## Selecting from crystals that contain zirconium by minimum direct gap

Which of 12 crystals that contain zirconium has a minimum direct gap of 1.52 eV within 0.10 eV? Minimum direct gap is calculated one candidate at a time with PBE in VASP 6.6.1.

Below are the formation energies of all candidates, as calculated earlier.

```
candidate    structure  formation energy (eV/atom)
ZrTiO4          P4/mmm                       −3.04
Ca2ZrTiO6         Pmm2                       −3.16
Ca2ZrTiO6        Fm-3m                       −3.12
ZrHf2GeO8         Amm2                       −2.91
ZrSiC2              Pm                       −0.14
Sr3Zr2HfO9       P-3m1                       −3.31
ZrGeO4          P2_1/c                       −2.44
ZrHfSn2S8         C2/m                       −0.90
Sr2ZrSnO6       P4/mbm                       −2.77
Zr4Co4Sb3As      P-43m                       −0.77
ZrHf4Pb5O15       Cmm2                       −2.56
Zr2N2O          P2_1/m                       −2.07
```

Earlier results for crystals that contain zirconium show that a higher formation energy mostly goes with a smaller minimum direct gap. This guides the choice of candidates.

The first candidate, ZrHf4Pb5O15, gives 2.45 eV.

Above the target, so a higher formation energy is tried next. Zr2N2O, at −2.07 eV/atom, gives 1.57 eV.

Close enough to 1.52 eV, so this is the crystal sought.